The goal is a volume per atom of 17.13 Å³ for WMo3S8 (Imm2), with a tolerance of 0.02 Å³, and the setting we vary is the strain along [100] under uniaxial stress. Each run is a PBE+D3(BJ) calculation in VASP. We can only run the calculation at a fixed set of settings, namely -1.5, -0.75, 0, +0.75 and +1.5 %.

At 0 %, the first calculation comes out at 17.30 Å³. The value so far is too high. We know that stretching a crystal usually gives it more volume, so the next setting should lie on the side that corrects this. That points to -1.5 %, which gives 17.13 Å³. That is within the tolerance, so the search ends here, after two runs.